### Tuning the mean nearest-neighbour distance of InAlN2 (P3m1) by changing the biaxial strain in the (0001) plane

Here we want to know what biaxial strain in the (0001) plane brings the mean nearest-neighbour distance of InAlN2 (P3m1) to 1.980 Å, within a tolerance of 0.001 Å. Each step is a calculation with PBEsol using VASP 6.6.1. You cannot pick any value you like here. Runs are possible at 0, +1.5, +3 and +4.5 %, and at no other settings.

Our first try is at +3 %, and it gives 1.987 Å.

So far the value is too high. Since stretching a crystal usually moves its atoms apart, the next setting should lie on the side this points to, so we try +1.5 %. It gives 1.980 Å.

Since this lies within the tolerance, no further runs are needed.